Finding the biaxial strain in the (0001) plane that sets the density of MgZn (WC type)

For MgZn (WC type), the biaxial strain in the (0001) plane is changed until the density is 4.20 g/cm³, within 0.01 g/cm³. All runs are done with r2SCAN in the unnamed code. Only the values -0.75, 0, +0.75 and +1.5 % can be sampled in the calculations.

A first run at 0 % yields 4.15 g/cm³. The last value was too low. It is known that stretching a crystal usually lowers its density. This points to -0.75 % as the next setting. The run gave 4.20 g/cm³. The result is within the tolerance, so the search stops. In total we made two runs.